Identification of a crystal with a given effective hole mass among crystals that contain aluminium

The aim is to identify, among 11 crystals that contain aluminium, a crystal with an effective hole mass within 0.070 mₑ of 1.538 mₑ. The effective hole mass is obtained with PBEsol in SIESTA for a single candidate at a time. For each of the candidates, the minimum direct gap is already known from previous calculations and is shown below.

```
candidate	structure	minimum direct gap (eV)
YTaNbAlO8	P2	3.515
ScAl3O6	Cm	4.228
Al5InP6	Cm	1.661
Al2InAsP2	P3m1	1.256
ScAl2GaN4	P4mm	0.661
ScAl2InO6	P-3m1	2.999
Al5InSb4As2	P3m1	0.336
Mg2AlAgTe4	I-42m	1.755
AlGa2P3	I-4m2	1.685
Al4GeSb2Se	I-42m	0.717
MgZnAl4S8	F-43m	2.452
```

Earlier results for crystals that contain aluminium show that those with a larger minimum direct gap mostly have a larger effective hole mass. This guides the choice of candidates.

The first calculation concerns Al5InSb4As2, and the result is 0.135 mₑ.

The value lies below the target. The search therefore turns to MgZnAl4S8, whose minimum direct gap of 2.452 eV is larger, and obtains 0.689 mₑ.

As the result falls short of the target, the next candidate should have a larger minimum direct gap. YTaNbAlO8, with 3.515 eV, gives 2.132 mₑ.

A straight line through the preceding two results points to a minimum direct gap of about 3.077 eV. The candidate nearest this value is ScAl2InO6 (2.999 eV), for which 1.512 mₑ is obtained.

This value agrees with the target of 1.538 mₑ within the tolerance, so this crystal is the one sought.